**Tuning the minimum direct gap of ZnPdP4 (Pc) by strain along [001] under uniaxial stress**

For ZnPdP4 (Pc), the strain along [001] under uniaxial stress is sought at which the minimum direct gap equals 0.809 eV to within 0.005 eV. The runs are done with PBE in SIESTA 5.4.2. All calculations use crystal structures relaxed previously with PBEsol. Runs are available only at -3, -2, -1 and 0 %.

Starting at 0 % gives a value of 0.849 eV.
With the extreme setting, the first result was too high. The search therefore continued on the one remaining side with −1 %, which gave 0.831 eV.
By a straight line through the two latest values, the target lies at about −2.2 %. At −2 %, the nearest setting, the result is 0.810 eV.
The value is close enough to the target, so no further run is needed. The search took three runs.